Ge3SnO8 (Pmmm): dependence of the minimum direct gap on biaxial strain in the (001) plane

Calculations with PBE in Quantum ESPRESSO 7.5 were used to find the biaxial strain in the (001) plane that brings the minimum direct gap of Ge3SnO8 (Pmmm) to 1.48 eV within 0.06 eV. Calculations are available only at -3, -1.5, 0 and +1.5 %.

The search starts at 0 %, with a result of 0.77 eV.

The value is too low. To determine the direction of change, a second run at +1.5 % was made, which gives 0.41 eV.

From a straight line through the previous two runs, the target is expected at about -3.0 %. The next run was therefore made at -3 % and gives 1.51 eV.

This meets the target within the tolerance, so the search terminates.